## Tuning the strain normal to the plane of SnPb3Se4 (Cmmm): a search over biaxial strain in the (001) plane

The strain normal to the plane of SnPb3Se4 (Cmmm) is calculated at several values of biaxial strain in the (001) plane with PBE in GPAW 26.7.0, until it reaches -1.054 % to within 0.100 %. Calculations are available only at -1.5, -0.75, +0.75 and +1.5 %.

Starting at -1.5 %, the result is 1.170 %.

At this stage the result is too high. It is known that a crystal that is stretched in a plane usually gets thinner across it, so the search moved to +0.75 %, which gave -0.594 %.

A linear estimate from the last two runs puts the target at roughly +1.34 %. The closest setting available is +1.5 %, and it gives -1.101 %.

The result is within the tolerance, and no further runs are needed.

For reference, the runs are summarised here in the sequence in which they were made.

```
strain (%)	normal strain (%)
-1.5	1.170
0.75	-0.594
1.5	-1.101
```